This section determines the strain along [001] under uniaxial stress for which Si14GeSn (P-42m) has a band gap of 0.695 eV, with a tolerance of 0.008 eV. The calculations were done with GPAW 26.7.0 at the HSE06@PBE level. The crystal structures had been relaxed with r2SCAN before these calculations. Only the settings 0, +1.5, +3 and +4.5 % can be run.

The search starts at 0 %, with a result of 0.866 eV.

Because the first run was made at an end setting and gave a value above the target, the search can continue on one side only. The next run uses +1.5 % and gives 0.823 eV.

The target has not yet been reached in this direction, and +3 % is tried next. The result is 0.765 eV.

A straight line through the last two points meets the target at about +4.8 %, so the next run is at +4.5 %, the nearest available setting. It gives 0.699 eV.

The result is within the tolerance, so no further runs are needed. Total: four runs.

All runs are summarised below in the order of execution.

```
strain (%)  band gap (eV)
0                   0.866
1.5                 0.823
3                   0.765
4.5                 0.699
```